This section follows a search for the share of Nb replaced by V that gives TaNbN2 (P-6) a lattice parameter c of 5.68 Å, within 0.01 Å, the lattice parameter c being calculated with PBE in VASP. Runs are possible at no settings other than 0, 33.3, 66.7 and 100 %, so the question can be answered only to within the spacing of this set.

Starting at 33.3 %, one obtains 5.76 Å. The result exceeds the target. With only one run it is not yet known which way the setting should change, so a second run follows at 0 %, and it yields 5.84 Å. Drawing a straight line through the last two points, one expects the target near 67 %. The run at 66.7 %, the nearest setting to this, yields 5.68 Å. With this value inside the tolerance, the search comes to an end.